Strain along [100] under uniaxial stress as a control on the uniaxial stress of ZrI4 (P2/c)

We ask at which strain along [100] under uniaxial stress the uniaxial stress of ZrI4 (P2/c) reaches 0.31 GPa, within 0.04 GPa, and answer this with calculations using PBE+D3(BJ) in GPAW 26.7.0. Only the settings -2.4, -1.2, +1.2 and +2.4 % enter the calculations, so the answer must come from among them.

We begin at +1.2 % and obtain 0.17 GPa.

The current result is too low, and more stretching needs more tensile stress. The next run therefore uses +2.4 % and yields 0.32 GPa.

With this result inside the tolerance, the search concludes.

Interpolating between the runs, we expect exactly 0.31 GPa at about +2.32 %.